At what strain along a shortest lattice vector under uniaxial stress does the band gap of Mo2Se3S (single layer) reach 1.303 eV, within 0.009 eV? We answer this with PBE calculations in GPAW. Runs are limited to 0, +1, +2 and +4 %, and no intermediate settings are available.

We begin at 0 %, which gives 1.477 eV.

A value that is too high at the outermost setting leaves only one direction for the search. The next run therefore used +1 %, and the value obtained was 1.442 eV.

From the last two runs, a linear estimate puts the target at roughly +5.0 %. The run at +4 %, the nearest available setting, gives 1.301 eV.

This lies within the tolerance, and the search is complete after three runs in total.